This record covers a search among 11 crystals that contain oxygen for a mean nearest-neighbour distance of 1.966 Å within 0.007 Å. The mean nearest-neighbour distance of each candidate was calculated individually, using MACE-MPA-0 in MACE. The mean atomic mass was known for each candidate in advance:

| candidate | structure | mean atomic mass (u) |
|---|---|---|
| AlFeO3 | R32 | 26 |
| Zn2Cd3SnO6 | P3m1 | 57 |
| Mg2BiSb3O12 | Cmm2 | 45 |
| VBiO3 | P4mm | 62 |
| HfTi2SnO8 | P2 | 43 |
| ZrTi3O8 | C222 | 30 |
| LaAuO2 | P6_3/mmc | 92 |
| KLaTa2O6 | P4/mmm | 64 |
| SnSiO4 | I4_1/a | 35 |
| Ca2TiNbO6 | P4/mmm | 32 |
| BaSrAu4O8 | I-4 | 81 |

The choice was guided by earlier results for crystals that contain oxygen, among which a higher mean atomic mass mostly went with a larger mean nearest-neighbour distance.

The search started with KLaTa2O6, which gave 2.184 Å. Too high. The next candidate, AlFeO3, had a lower mean atomic mass (26 u) and gave 1.949 Å. A straight-line estimate through the two latest results pointed to a mean atomic mass near 29 u. Among the candidates left, ZrTi3O8 (30 u) was closest. Its result was 1.963 Å. The requirement was met, and no further crystals were examined.